Runs with r2SCAN+rVV10 in the unnamed code are used to find the pressure at which the lattice parameter a of FeCo3Ge (Cmcm) equals 3.976 Å within 0.002 Å. Calculations are available only at the following settings: 0, 2, 4 and 6 GPa.

A first calculation at 4 GPa yields 3.963 Å.

So far the result is too low. It is known that pressure usually shortens the lattice parameters. The search therefore continues with 2 GPa and obtains 3.975 Å.

Here the result meets the tolerance, and the search ends.